### Finding the share of In replaced by Al that gives GaIn2As3 (Cc) a chosen formation energy

At what share of In replaced by Al does the formation energy of GaIn2As3 (Cc) reach -0.310 eV/atom, to within 0.008 eV/atom? We answer this with PBEsol calculations in VASP. Since calculations could be done at 0, 25, 50, 75 and 100 % only, the question must be answered among these values.

We begin at 100 % and obtain -0.391 eV/atom.

Too low at the outermost setting: the remaining candidates all lie on one side. Moving to 50 %, we obtain -0.307 eV/atom.

We have thus reached -0.310 eV/atom within the tolerance, and the search finishes here.

If we interpolate between the runs, we find that precisely -0.310 eV/atom corresponds to about 51.8 %.